Sought: the thickness of a film with (11-20) faces that brings the minimum direct gap of GaBN2 (P3m1) to 2.44 eV, within 0.02 eV. Each run uses r2SCAN in VASP. The choice is limited to 4.3, 5.7, 7.2 and 8.6 Å, since calculations are possible at these settings and at no others.

At 4.3 Å, the first calculation gives 1.88 eV.
The search began at the limit of the available settings, and the result there was too low. With only one direction left open, the next run took 7.2 Å and returned 2.40 eV.
The result moved the right way, though not far enough. At 8.6 Å, the next run gives 2.44 eV.
Since the result is within the tolerance, the search ends.